### Target mean nearest-neighbour distance of Ru (hcp) and the corresponding pressure

Calculations with PBEsol in VASP were used to find the pressure at which Ru (hcp) attains a mean nearest-neighbour distance of 2.6216 Å, within 0.0005 Å. Runs are restricted to the settings 0, 1.5, 3 and 4.5 GPa.

A first run was made at 0 GPa and gave 2.6320 Å.
The result up to this point was too high. This, together with the fact that pressure usually brings the atoms closer together, led to 3 GPa being calculated next, and 2.6250 Å was obtained.
By a linear estimate, the target is reached at about 4.5 GPa. The run at the nearest setting, 4.5 GPa, yielded 2.6216 Å.
This lies within the tolerance, and the search was ended after three runs.